Which of the crystals with the cubic perovskite structure that contain oxygen has the wanted Debye temperature

The task is to find, among 11 crystals with the cubic perovskite structure that contain oxygen, a crystal with a Debye temperature of 652.0 K, to within 10.0 K. Each candidate is calculated separately with PET-OMat-S in UPET. The table below gives the mean atomic mass of each candidate, which is known in advance.

```json
[
  {"candidate": "MoPbO3", "mean atomic mass (u)": 70.23},
  {"candidate": "TlBiO3", "mean atomic mass (u)": 92.27},
  {"candidate": "BaRuO3", "mean atomic mass (u)": 57.28},
  {"candidate": "SnPbO3", "mean atomic mass (u)": 74.78},
  {"candidate": "CaTiO3", "mean atomic mass (u)": 27.19},
  {"candidate": "TaAgO3", "mean atomic mass (u)": 67.36},
  {"candidate": "SrHfO3", "mean atomic mass (u)": 62.82},
  {"candidate": "KTaO3", "mean atomic mass (u)": 53.61},
  {"candidate": "LaAlO3", "mean atomic mass (u)": 42.78},
  {"candidate": "SrTiO3", "mean atomic mass (u)": 36.70},
  {"candidate": "SrZrO3", "mean atomic mass (u)": 45.37}
]
```

A trend from earlier results guides the choice. Among crystals with the cubic perovskite structure that contain oxygen, those whose mean atomic mass is higher mostly have a Debye temperature that is lower.

Our first calculation is for CaTiO3. The Debye temperature is 746.6 K. Too high. To bring the value down, we move to a higher mean atomic mass. The next candidate is LaAlO3 with 42.78 u, and it gives 656.4 K. That is close enough to 652.0 K, and the search ends with this crystal.